Finding the biaxial strain in the (001) plane that gives AlGa5As6 (Cm) a chosen in-plane stress

For AlGa5As6 (Cm), the question is at which biaxial strain in the (001) plane the in-plane stress reaches 0.933 GPa, within 0.100 GPa. Calculations with GFN1-xTB in tblite 0.8.0 answer it one run at a time. Only the following settings can be computed: -1, -0.5, +0.5 and +1 %.

A first calculation at +0.5 % yields 0.466 GPa. It is known that more stretching needs more tensile stress. Because the result obtained so far is too low, the next run uses +1 %, and it yields 0.935 GPa. That result lies within the tolerance, and the search ends here, after two runs.